Selecting from films with (0001) faces by ionisation energy

Sought among 12 films with (0001) faces: an ionisation energy of 6.0 eV, within 0.2 eV. Candidates are calculated one at a time with r2SCAN in the unnamed code.

Earlier calculations give the band gap of each candidate:

```json
[
  {"candidate": "Si3N4(0001)", "crystal structure": "P6_3/m", "film": "5.8 Å", "band gap (eV)": 2.8},
  {"candidate": "TiNiO3(0001)", "crystal structure": "R-3", "film": "9.2 Å", "band gap (eV)": 1.6},
  {"candidate": "C(0001)", "crystal structure": "P6_3/mmc", "film": "8.3 Å, H-capped", "band gap (eV)": 2.9},
  {"candidate": "GeO2(0001)", "crystal structure": "P3_221", "film": "19.0 Å", "band gap (eV)": 4.2},
  {"candidate": "LiNbO3(0001)", "crystal structure": "R-3", "film": "18.9 Å", "band gap (eV)": 4.4},
  {"candidate": "MgTiO3(0001)", "crystal structure": "R-3", "film": "18.5 Å", "band gap (eV)": 4.0},
  {"candidate": "BaMo3Te3(0001)", "crystal structure": "P6_3/m", "film": "4.6 Å", "band gap (eV)": 1.1},
  {"candidate": "SnO2(0001)", "crystal structure": "P3_221", "film": "14.6 Å", "band gap (eV)": 2.2},
  {"candidate": "GaInO3(0001)", "crystal structure": "R-3", "film": "4.7 Å", "band gap (eV)": 1.8},
  {"candidate": "Si3As3N(0001)", "crystal structure": "P6_3/m", "film": "9.6 Å", "band gap (eV)": 1.4},
  {"candidate": "SiO2(0001)", "crystal structure": "P3_221", "film": "10.9 Å", "band gap (eV)": 4.5},
  {"candidate": "TiCoO3(0001)", "crystal structure": "R-3", "film": "14.0 Å", "band gap (eV)": 1.1}
]
```

Earlier results for films with (0001) faces show that a larger band gap mostly goes with a higher ionisation energy. This guides the choice of candidates.

Starting with C(0001): ionisation energy 3.4 eV. Since the target is undershot, the next candidate is SiO2(0001), whose band gap is larger at 4.5 eV, and it returns 8.7 eV. A straight line through the last two results puts the target at a band gap of about 3.7 eV. Nearest among those left is MgTiO3(0001) (4.0 eV), giving 6.0 eV. Close enough to 6.0 eV, so this is the crystal sought.